Find the share of Na replaced by K at which NaH (rock salt) has a longitudinal speed of sound of 4.342 km/s, within 0.080 km/s. The runs use PBEsol+D3 in SIESTA. The search is restricted to 0, 25, 50, 75 and 100 %, since no other settings can be run.

A first run at 25 % yields 5.274 km/s. The value is above the target, but one point gives no direction. A second run at 75 % gives 4.580 km/s. By a straight line through the last two runs, the target lies at about 92 %. Running 100 %, the closest available, yields 4.323 km/s. The result meets the target 4.342 km/s within the tolerance, so no further run is needed.

The following table summarizes every run described above, in order.

```
share replaced (%),longitudinal speed of sound (km/s)
25,5.274
75,4.580
100,4.323
```